# The pressure at which MgCdHF3 (Cmcm) reaches a target volume per atom

Using PBEsol in SIESTA, we look for the pressure at which the volume per atom of MgCdHF3 (Cmcm) comes to 11.0 Å³, with a tolerance of 0.1 Å³. Only the settings 0, 3, 6, 9 and 12 GPa are open to us for calculations.

The first run, at 0 GPa, gives 12.6 Å³. The current value is too high, and pressure lowers the volume per atom. The next setting is therefore 3 GPa. It returns 12.1 Å³. From a linear estimate based on the last two runs, we expect the target near 9.6 GPa. We run at 9 GPa, the closest available setting, and obtain 11.4 Å³. A linear estimate from the last two points puts the target at about 12.4 GPa. The closest setting available is 12 GPa, and it yields 11.1 Å³. The result falls within the tolerance, so no further run is needed.